The task here is to find the biaxial strain in the (010) plane that brings the strain normal to the plane of Zr2TiPdSi4 (Pm) to 2.242 %, with a tolerance of 0.200 %. The answer comes from calculations with PBEsol using GPAW. Calculations are available only at the following settings: -2.4, -1.2, +1.2 and +2.4 %.

The first run, at −1.2 %, gives 1.123 %. The value so far is too low. Since a crystal that is stretched in a plane usually gets thinner across it, the next setting should lie on the side this indicates, so we try −2.4 %. It gives 2.264 %. With this, the target of 2.242 % is met within the tolerance, and the search is complete. If we interpolate between the runs, exactly 2.242 % corresponds to about −2.38 %.